Screening of crystals that contain antimony for a target mean nearest-neighbour distance

The search concerns which of 13 crystals that contain antimony has a mean nearest-neighbour distance of 2.788 Å to within 0.030 Å. Candidates are evaluated one by one using MACE-MPA-0+D3(BJ) in MACE.

The candidates are listed below together with their known mean atomic masses.

| candidate | mean atomic mass (u) |
|---|---|
| Sb4Te3S3 (Cm) | 97 |
| In6SbAsP4 (Cm) | 84 |
| Ga2SbP (P-4m2) | 73 |
| Al4GaSb4P (R3m) | 70 |
| TaAg3Sb2O9 (P-3m1) | 59 |
| Al4SbAs2P (P3m1) | 51 |
| Sb2Se3 (R-3m) | 96 |
| Si3Sb2O9 (P6_3/m) | 34 |
| TaSbO4 (Cmmm) | 61 |
| Bi4Sb4TeSe5S6 (Pm) | 102 |
| Al6SbAs3P2 (Cm) | 48 |
| Zn2Sn2Sb3P (C2) | 96 |
| Y2BiSb3Br2O8 (I4mm) | 65 |

In previous results for crystals that contain antimony, the mean atomic mass and the mean nearest-neighbour distance tend to rise together, so a higher mean atomic mass is taken to indicate a larger mean nearest-neighbour distance when candidates are selected. The first candidate, TaSbO4, yields a mean nearest-neighbour distance of 2.046 Å. The value falls short of the target, so a candidate with a higher mean atomic mass is chosen. For Sb4Te3S3 (97 u), 2.798 Å is obtained. This crystal is therefore the one sought, and the search was ended after two runs.